### Mg3Zn3SeS5 (P3m1): finding the strain along [11-20] under uniaxial stress that gives the wanted band gap

For Mg3Zn3SeS5 (P3m1), which strain along [11-20] under uniaxial stress gives a band gap of 2.73 eV? A result within 0.01 eV counts. We find out with LAK in VASP. The structures used here come from an earlier relaxation with r2SCAN. Pick from -2.25, -1.5, -0.75 and 0 %. Those are the only settings we can run.

The first run, at 0 %, gives 2.81 eV. Since the first setting was at the end of the list and gave a value that is too high, the remaining settings all lie on one side. We take −0.75 %. The result is 2.78 eV. A straight line through the last two points meets the target at roughly −2.00 %. So we try −2.25 % next. The result is 2.72 eV. The search ends here, after three runs, since this result meets the target within the tolerance.